The aim is to find the pressure at which W3MoO12 (I4mm) has a lattice parameter c of 7.87 Å, to within 0.01 Å. Calculations were carried out with r2SCAN in VASP. The setting may take the values 0, 3, 6, 9 and 12 GPa and no others.

The search begins at 0 GPa, where the result is 7.96 Å. The result up to this point is too high. Given that pressure usually shortens the lattice parameters, the setting 3 GPa is taken next, and it gives 7.87 Å. This value meets the target within the tolerance, and the search is therefore complete.